Target: a minimum direct gap of 0.72 eV, tolerance 0.06 eV, among 9 crystals that contain gallium. The calculations use r2SCAN in VASP 6.6.1 and treat one candidate at a time.

For every candidate, the mean atomic mass is known in advance:

\begin{tabular}{lrr}
\hline
candidate & structure & mean atomic mass (u) \\
\hline
AlGa3In2As6 & Cm & 76 \\
Y2GaInN4 & Pm & 52 \\
YSc2GaN4 & P4/mmm & 38 \\
Li3AlGa2O6 & P-31m & 24 \\
GaInO3 & R-3c & 47 \\
Ga4InSb4P & I-4 & 91 \\
Ga3In4AsP6 & Cm & 66 \\
ZrGaAu & half-Heusler & 119 \\
Ga7As6P & R3 & 69 \\
\hline
\end{tabular}

The choice follows a trend seen in earlier results for crystals that contain gallium. Those with a higher mean atomic mass mostly have a smaller minimum direct gap.

The first candidate is Ga4InSb4P, with a minimum direct gap of 0.52 eV.

Since the value is too low, we choose Ga7As6P, whose mean atomic mass is lower at 69 u. Its result is 1.14 eV.

A linear estimate points to a mean atomic mass of roughly 84 u. The closest remaining candidate is AlGa3In2As6, with 76 u. It yields 0.69 eV.

This is the crystal sought. The search takes three runs in all.